### Finding a wanted effective electron mass among crystals of 5 elements

One candidate at a time, mBJ runs in VASP 6.6.1 look for a crystal among 12 crystals of 5 elements with an effective electron mass of 0.29 mₑ, within 0.06 mₑ. Structures come from an earlier relaxation with PBE.

From earlier calculations, the candidates have the following band gaps:

```
candidate       structure  band gap (eV)
Mg3Zn3Hg2Se4S4         P1            2.2
LuScTaNbO8             P2            4.4
BaCNClO            P2_1/m            6.9
ZrSi2GeSn2N8           Pm            2.2
Sr4MgZnB4O12         C2/m            6.2
Mg4Hf2SiSnN8           P1            3.5
RbZn2BO3F2            R32            6.4
Cd5HgTe2SeS3           Pm            1.2
Mg3Zn2Cd3Se3S5         Cm            2.9
ZrHfTiGeO8           Pmmm            2.9
KLiTaNbO6              R3            3.5
ZnAgP2HO7             P-1            4.4
```

For crystals of 5 elements, earlier results suggest that the effective electron mass is mostly larger where the band gap is larger, so the choice follows the band gap.

First candidate: Mg4Hf2SiSnN8, with an effective electron mass of 0.46 mₑ. To come down, the next choice is Mg3Zn2Cd3Se3S5, whose band gap of 2.9 eV is smaller. It gives 0.27 mₑ. With this result the search has found its crystal, after two runs.